### Selecting the biaxial strain in the (110) plane for a given volume per atom in Mg2SiSnAs4 (I-4)

For Mg2SiSnAs4 (I-4), the biaxial strain in the (110) plane is to be found at which the volume per atom equals 24.6 Å³ within 0.1 Å³. To this end, a series of calculations is performed in GPAW with PBEsol. Runs were possible at -3, -2, -1 and 0 % only, and the discussion below is confined to these settings.

As a starting point, the calculation at 0 % gives 25.4 Å³. At −2 %, the calculation gives 24.9 Å³. This setting was selected because the preceding value was too high and because stretching a crystal usually gives it more volume. A straight line through the last two results reaches the target at about −3.2 %. The nearest available setting is −3 %, which gives 24.6 Å³. With 24.6 Å³ at −3 %, the target of 24.6 Å³ is met, and the search ends after three runs.